Finding a target maximum zone-centre phonon frequency without LO shift among crystals that contain ruthenium

Among 14 crystals that contain ruthenium, we want one whose maximum zone-centre phonon frequency without LO shift is 180 cm⁻¹, within 20 cm⁻¹. The maximum zone-centre phonon frequency without LO shift is calculated for each candidate in turn, with MACE-MPA-0 in MACE. For each candidate, the volume per atom from earlier calculations is listed below.

| candidate | structure | volume per atom (Å³) |
|---|---|---|
| Ru2SnPb3O9 | P4/mmm | 13.26 |
| Ba2HfRuO6 | Fm-3m | 14.09 |
| Al2RuB6 | R-3m | 8.43 |
| TiAl2Ru3 | P-3m1 | 13.99 |
| TiAlRu | I4mm | 14.85 |
| AlIn2RuO6 | R-3 | 11.17 |
| HfTaNbRu3 | P4mm | 16.43 |
| NiPtRu2 | C2/m | 13.68 |
| Al2CoCuRu2 | Cmmm | 12.92 |
| AlCoCuRu | F-43m | 12.65 |
| TiTaRu2 | P4/mmm | 15.15 |
| FeRu2Si | Heusler | 12.96 |
| TaRuSe4 | P2_1/c | 19.76 |
| NiPtRu6 | P-6m2 | 13.68 |

Among crystals that contain ruthenium, those with a larger volume per atom mostly have a lower maximum zone-centre phonon frequency without LO shift, judging by earlier results. That shapes which candidate we try. The first candidate is NiPtRu6, and its maximum zone-centre phonon frequency without LO shift comes out at 228 cm⁻¹. Above target, so on to Ba2HfRuO6, where the volume per atom is larger (14.09 Å³). It gives 729 cm⁻¹. Ba2HfRuO6 moved us further from the target, contrary to the rule of thumb. So volume per atom alone does not decide it, and we continue. Since the value is too high, we try HfTaNbRu3, which has a larger volume per atom of 16.43 Å³. Result: 177 cm⁻¹. This is the crystal we were looking for, so the search stops after three runs.